Task: find the pressure that brings the density of Al2GaInO6 (R3) to 5.489 g/cm³ (tolerance 0.008 g/cm³). Method: PET-OMat-S, program: UPET. Admissible settings: 0, 2, 4 and 6 GPa. No intermediate values can be computed.

The search begins at 6 GPa, where the value is 5.650 g/cm³.
The current result is too high. It is known that pressure raises the density. The search therefore moves to 2 GPa, which yields 5.543 g/cm³.
A straight line through the last two runs reaches the target at about 0.0 GPa. The nearest available setting is 0 GPa, which gives 5.487 g/cm³.
This meets the target 5.489 g/cm³ within the tolerance. The search ends, having taken three runs.